The biaxial strain in the (100) plane is sought at which the strain normal to the plane of Al2NiCu (P4/mmm) comes to 1.60 %, within 0.10 %. The strain normal to the plane is calculated with PBEsol in VASP 6.6.1. Given: calculations can be carried out at -1, -0.5, +0.5 and +1 % and at no intermediate or further setting.

Run 1 (+0.5 %): -0.55 %.

It is known that a crystal that is stretched in a plane usually gets thinner across it. With the value too low, the search moves to -1 %, which gives 1.56 %.

That meets the target of 1.60 % within the tolerance, so no further run is needed.